Among 9 crystals that contain sodium, I looked for one with an elastic constant C44 of 27 GPa to within 2 GPa. The calculations were done with PBE in VASP 6.6.1, one candidate at a time.

Here is the formation energy of each candidate, as known from earlier calculations:

| candidate | formation energy (eV/atom) |
|---|---|
| Na3Ag2Cl5 (R-3m) | -1.2736 |
| NaCl (rock salt) | -1.8332 |
| NaHgSb (P6_3/mmc) | -0.2219 |
| NaInF4 (R-3m) | -2.5844 |
| NaLaZr2O6 (P4/mmm) | -3.1727 |
| NaNbO3 (R-3) | -2.5570 |
| NaLiCl2 (P4/mmm) | -1.8011 |
| NaLuO2 (I4_1/amd) | -2.8824 |
| NaBeAs (P6_3/mmc) | -0.3948 |

What helps here is that, for crystals that contain sodium, earlier results show a higher formation energy mostly going with a lower elastic constant C44. I picked candidates on that basis. I started with NaLaZr2O6, which gave 56 GPa. Since the result is above the target, I moved to a higher formation energy and took NaCl (-1.8332 eV/atom), which gave 12 GPa. Drawing a straight line through the last two results, the target should lie near a formation energy of -2.2898 eV/atom. The closest remaining candidate is NaNbO3 (-2.5570 eV/atom), which gave 26 GPa. That matches the target of 27 GPa within the tolerance, so this is the crystal I was looking for. It took three runs to find it.